vdW-DF-C09 calculations in SIESTA 5.4.2 are used to find the share of Se replaced by S at which Bi2Se3 (R-3m) has a lattice parameter c of 9.85 Å, to within 0.03 Å. Only the settings 0, 16.7, 50, 83.3 and 100 % are open for runs.

At 50 % the calculation gives 9.65 Å. Below target. To find the direction, a second run at 0 %: 9.86 Å. This is within the tolerance, so the search ends. Between the runs, an interpolation puts exactly 9.85 Å at about 2.4 %.